Let's find which of 11 crystals that contain tellurium reaches an effective electron mass of 0.36 mₑ, within 0.01 mₑ. The effective electron mass of each candidate comes from r2SCAN in VASP, one at a time.

From earlier calculations, we already know the minimum direct gap of each candidate:

| candidate | minimum direct gap (eV) |
|---|---|
| Mg2Cd2Te3S (Pmm2) | 1.625 |
| InAgTeS (I2_12_12_1) | 0.675 |
| AlCdAgTe3 (Cm) | 0.908 |
| Be5HgTe6 (Cm) | 2.208 |
| Zn5PbTe6 (P3m1) | 1.407 |
| Zn6CdTe4Se3 (R3m) | 0.573 |
| Cd2HgTe2S (Imm2) | 0.470 |
| Li2SnTe3 (Imm2) | 0.807 |
| MgPbTeSe (P3m1) | 2.075 |
| Mg4TeSe3 (P-43m) | 2.692 |
| Cd7Te5SeS (Cm) | 0.927 |

So for crystals that contain tellurium, the earlier results suggest a rule: when the minimum direct gap is larger, the effective electron mass is mostly larger too. We use that to pick candidates.

The first candidate is AlCdAgTe3, which gives 0.13 mₑ. Too low. We go to a larger minimum direct gap and take Mg2Cd2Te3S, whose minimum direct gap is 1.625 eV. That gives 0.18 mₑ. Since that's too low, we look for a larger minimum direct gap. For Be5HgTe6 the minimum direct gap is 2.208 eV, and the result is 0.36 mₑ. That's close enough to 0.36 mₑ: Be5HgTe6 comes out at 0.36 mₑ, and we needed three runs.